The task is to find the biaxial strain in the (0001) plane at which Mo2Te3Se (P3m1) has a minimum direct gap of 0.7 eV. A deviation of 0.1 eV is allowed. Each run uses GLLB-SC in GPAW 26.7.0. The crystal structures were relaxed beforehand with rev-vdW-DF2. Settings in between cannot be run. The allowed settings are -1.2, 0, +1.2 and +2.4 %.

At 0 %, the first run gives 1.1 eV. This value is too high. One run does not show which way to go. So we make a second run at -1.2 %. It gives 1.3 eV. Draw a straight line through the last two results. It meets the target near +2.4 %. The closest setting we can use is +2.4 %, which gives 0.7 eV. This value is close enough to the target. No further runs are needed.